In this exercise we look for the biaxial strain in the (001) plane at which GaInSe2 (I222) has a band gap of 0.34 eV, within 0.01 eV. The calculations are done with r2SCAN in GPAW. Runs are available only at 0, +1.2, +2.4 and +3.6 %, and no intermediate settings may be used.

The first run, at 0 %, gives 0.20 eV.

The first run sat at the very edge of the available settings, and its value came out too low. That leaves only one direction in which to move, so the next run uses +1.2 %. The result is 0.26 eV.

A straight line through the last two runs reaches the target at about +2.8 %. The nearest available setting is +2.4 %, and it gives 0.34 eV.

This is within the tolerance of the target, so the search ends here.